**Finding the biaxial strain in the (0001) plane that gives Mg6BiAs3 (R-3m) the wanted density of states near the Fermi level**

Question: which biaxial strain in the (0001) plane brings the density of states near the Fermi level of Mg6BiAs3 (R-3m) to 0.044 states/eV per atom, within 0.004 states/eV per atom? We use rSCAN calculations in VASP 6.6.1 to find out. We did not relax the structures with the same method. The relaxation was done before, with PBEsol. The available settings are -1.5, -0.75, 0, +0.75 and +1.5 %. No other values can be used.

First we calculate at -1.5 %. This gives 0.036 states/eV per atom. Our first run took an end setting. The value came out too low. So we can only move in one direction. We try 0 % and get 0.063 states/eV per atom. A straight line through the last two runs reaches the target at about -1.06 %. The nearest available setting is -0.75 %. It gives 0.045 states/eV per atom. The result is within the tolerance. The search is done.

For reference, the table below lists the runs in the order in which they were carried out.

| strain (%) | DOS within 0.2 eV of the Fermi level (states/eV per atom) |
|---|---|
| -1.5 | 0.036 |
| 0 | 0.063 |
| -0.75 | 0.045 |